We ask at which strain along [100] under uniaxial stress the mean nearest-neighbour distance of Sc2GeTe2Se2 (I-4m2) reaches 2.7631 Å, within 0.0004 Å. We answer this with PBEsol calculations in VASP. Calculations are available only at 0, +1, +2 and +3 %.

Our first run uses 0 % and returns 2.7712 Å. The first run used a setting at one end of the range and gave a value that is too high. Only settings on one side remain. The next run therefore uses +1 %, which gives 2.7704 Å.

The change moved toward the target but fell short. The next run goes further, to +2 %. This yields 2.7666 Å. A linear estimate from the last two runs points to about +2.9 %. We run the closest available setting, +3 %. This yields 2.7630 Å. This agrees with the target within the tolerance, and the search ends.

All runs are listed below in the order in which they were made.

| strain (%) | mean nearest-neighbour distance (Å) |
|---|---|
| 0 | 2.7712 |
| 1 | 2.7704 |
| 2 | 2.7666 |
| 3 | 2.7630 |